Calculations with PBE in Quantum ESPRESSO were used to find, among 9 crystals of space group P31m, one whose minimum direct gap is 0.86 eV, within 0.10 eV. One candidate was calculated at a time.

Below, each candidate is given with its mean atomic mass, which was known in advance.

```
candidate	mean atomic mass (u)
Cd6Te5Se	116.0
Na2LiGa3Se3S3	49.6
AlB5N6	13.8
AlGa2In3P6	58.1
Ca3Zn6BiAs3P2	67.2
Zn5CdO6	44.6
Al5InSb6	81.7
GaIn5P6	69.1
Al5GaN6	24.1
```

The candidates were chosen with the help of earlier results for crystals of space group P31m, in which a higher mean atomic mass mostly goes together with a smaller minimum direct gap. The search was started with GaIn5P6, which gave 0.59 eV. To bring the result up, AlGa2In3P6 was taken next, as its mean atomic mass of 58.1 u is lower. It gave 0.85 eV. This lies within the tolerance, and the search was stopped after two runs, with this crystal as the result.